## Screening crystals that contain silicon for a chosen minimum direct gap

The target is a minimum direct gap of 0.8 eV, within 0.2 eV. The candidates are 11 crystals that contain silicon. Each run uses LDA in Quantum ESPRESSO 7.5 on one candidate. For each candidate, the mean nearest-neighbour distance is already known from previous calculations. The table collects these values.

| candidate | structure | mean nearest-neighbour distance (Å) |
|---|---|---|
| ZrSiSe4 | I4_1/amd | 2.337 |
| Si3PbC4 | P3m1 | 1.901 |
| Hf2SiGeO8 | I-4 | 1.774 |
| TiSi2O6 | C222 | 1.624 |
| In2Cd3SiO8 | Cm | 1.993 |
| SiGe | zinc blende | 2.380 |
| Si5GeN8 | I-4 | 1.735 |
| K2SiF6 | Fm-3m | 1.928 |
| LaSiO | R-3m | 2.381 |
| SiC | wurtzite | 1.871 |
| Si11Ge | C2 | 2.337 |

The choice of candidates is guided by earlier results. For crystals that contain silicon, those with a larger mean nearest-neighbour distance mostly have a smaller minimum direct gap. The search starts with K2SiF6. The result is 7.8 eV. This result is too high. A crystal with a larger mean nearest-neighbour distance is therefore next. This is SiGe, with a mean nearest-neighbour distance of 2.380 Å. It gives 1.7 eV. This is above the target. The next crystal is LaSiO, whose mean nearest-neighbour distance of 2.381 Å is larger. It gives 0.8 eV. This value is close enough to the target. No further crystal is checked.